Calculations with HSE06 in PySCF 2.15.1 were used to find the strain along [010] under uniaxial stress at which the band gap of SiGe7 (Amm2) came to 0.47 eV, to within 0.02 eV. The crystal structures had been relaxed with PBE before these calculations. Runs were available for -1, 0, +1 and +2 %, and only for these.

A first run was made at -1 %. It gave 0.54 eV. The value from the first run was too high. That run had used an extreme setting, so all remaining settings lay on one side of it, and 0 % came next, giving 0.53 eV. The step had been in the right direction but too short. The next run, at +1 %, went further and gave 0.43 eV. Neither 0 % nor +1 % gave a result within the tolerance, although the target of 0.47 eV lay between their results and no available setting lay between them. The closest result was 0.43 eV, for +1 %. A straight line between the two results reached the target at about +0.6 %.

The table below lists each run described above, in chronological order.

```
strain (%)  band gap (eV)
-1                   0.54
0                    0.53
1                    0.43
```